We want to find the strain along [001] under uniaxial stress at which VCdAgO4 (Pnma) has a band gap of 1.83 eV, give or take 0.01 eV. To do so, we run calculations with PBE in Quantum ESPRESSO 7.5. The calculations can only be carried out at a fixed set of settings, namely -3.6, -2.4, -1.2 and 0 %.

A first calculation at 0 % yields 1.87 eV.
The first run already used a setting at one end of the available range, and its result came out too high. That leaves only settings on one side to try, so the next run uses -2.4 %. It gives 1.83 eV.
This result is within the tolerance, which brings the search to an end.